A hunt through crystals that contain bismuth for a given maximum zone-centre phonon frequency without LO shift

The search covers 10 crystals that contain bismuth. The goal is a maximum zone-centre phonon frequency without LO shift of 409.1 cm⁻¹, within 20.0 cm⁻¹. One by one, candidates get a PBEsol calculation in the unnamed code. Past calculations have worked out the mean nearest-neighbour distance for each of these crystals. The table below collects them.

| candidate | mean nearest-neighbour distance (Å) |
|---|---|
| Na2BiSbO4 (C2) | 2.12 |
| Sn3Bi (I-42d) | 3.05 |
| Cs2BiSbO4 (C2) | 2.26 |
| InBi (zinc blende) | 2.91 |
| K2BiSbO4 (C2) | 2.20 |
| ThBi (R-3m) | 3.36 |
| GdBi2ClO4 (P4/mmm) | 2.39 |
| GeBi2Te4 (I-4m2) | 3.00 |
| Li9BiSb2 (Immm) | 2.82 |
| ThBi (NiAs type) | 3.24 |

Earlier results for crystals that contain bismuth show a pattern. Those with a larger mean nearest-neighbour distance mostly have a lower maximum zone-centre phonon frequency without LO shift. This guides the choice of the next candidate.

ThBi (NiAs type) comes first. It gives 127.0 cm⁻¹. Too low. Li9BiSb2 has a smaller mean nearest-neighbour distance, namely 2.82 Å, so it comes next. It gives 398.7 cm⁻¹. This is the crystal the search was looking for.